The aim is to find, among 13 crystals that contain tin, a crystal whose mean nearest-neighbour distance is 1.70 Å to within 0.03 Å. Candidates were calculated one after another using SevenNet-l3i5 in SevenNet.

The mean atomic mass is available for all candidates and is tabulated here.

| candidate | mean atomic mass (u) |
|---|---|
| Si3GeSn2C4 (R3m) | 44.2 |
| Cu2SnS3 (Cm) | 57.0 |
| InCoAu2Sn (P3m1) | 137.3 |
| SnC (P3m1) | 65.4 |
| Hf3SnS8 (I-42m) | 75.9 |
| ZnSn3O4 (Pm-3m) | 60.7 |
| CoCu5Sn6 (R-3) | 90.7 |
| LiAlSn2O6 (R3) | 36.7 |
| SiGe3Sn4 (Cm) | 90.1 |
| ZrHf2SnO8 (Pm) | 57.9 |
| Zr10AlCd6Sn (P-31m) | 96.2 |
| SnSiO4 (R-3m) | 35.1 |
| Si2GeSn (P3m1) | 61.9 |

Earlier results for crystals that contain tin show that those with a higher mean atomic mass mostly have a larger mean nearest-neighbour distance. This tendency guides the choice of the next candidate. For Cu2SnS3, the first candidate, the calculated mean nearest-neighbour distance is 2.32 Å. The value lies above the target. SnSiO4, whose mean atomic mass is lower at 35.1 u, is therefore calculated next and gives 1.69 Å. This is the crystal that was looked for, and the search concludes after two runs.